# A search among crystals of space group P4/mmm for a given band gap

The goal is a band gap of 0.979 eV, within 0.040 eV. We test 8 crystals of space group P4/mmm one by one, using LDA in GPAW. For each candidate, the formation energy is known from earlier calculations. The values are as follows.

```
candidate   formation energy (eV/atom)
FePd                            0.0104
BaHf2PbO6                      −3.2519
HfTiSi2                        −0.5142
RbNaPb2Br6                     −1.3058
Mg3ZnSe4                       −1.0569
CoNi3Ge8                       −0.2508
Al2PdRu                        −0.8512
Mg3BN3                         −1.0588
```

Among crystals of space group P4/mmm, those with a higher formation energy mostly have a smaller band gap, according to earlier results. The search uses this trend.

The first candidate is CoNi3Ge8. Its band gap comes out at 0.000 eV. Since this is too low, a crystal with a lower formation energy is taken next: Mg3BN3, with a formation energy of −1.0588 eV/atom, which gives 0.283 eV. A linear estimate from the last two results points to a formation energy near −3.0460 eV/atom. The closest remaining candidate is BaHf2PbO6 (−3.2519 eV/atom). Its result is 3.472 eV. The last two results suggest, by a linear estimate, a formation energy of about −1.5374 eV/atom. RbNaPb2Br6 is closest among those left, at −1.3058 eV/atom. It yields 1.085 eV. We report a negative result. Based on the data and the selection rule, the sought crystal should have a formation energy from −1.3058 eV/atom to −1.0588 eV/atom. The remaining candidates all lie outside this interval. RbNaPb2Br6 came closest, with 1.085 eV.